The task here is to find the biaxial strain in the (100) plane at which the density of W2MoSi6 (C222) comes to 8.712 g/cm³, within 0.009 g/cm³. We answer it by calculation with PET-OMAD-S in UPET 0.3.1. Only a discrete set of settings can be examined here, namely 0, +0.5, +1 and +1.5 %.

We begin at 0 % and obtain 8.780 g/cm³.

It helps here to recall that stretching a crystal usually lowers its density. The value obtained so far is too high, so the next run uses +1 %, on the side this indicates, and yields 8.653 g/cm³.

By a linear estimate from the two latest runs the target lies at about +0.54 %, so the next run is made at +0.5 %, the nearest setting available. It gives 8.716 g/cm³.

This is close enough to the target, and no further run is needed.

For reference, the runs are gathered below in the sequence in which they were performed.

```
strain (%),density (g/cm³)
0,8.780
1,8.653
0.5,8.716
```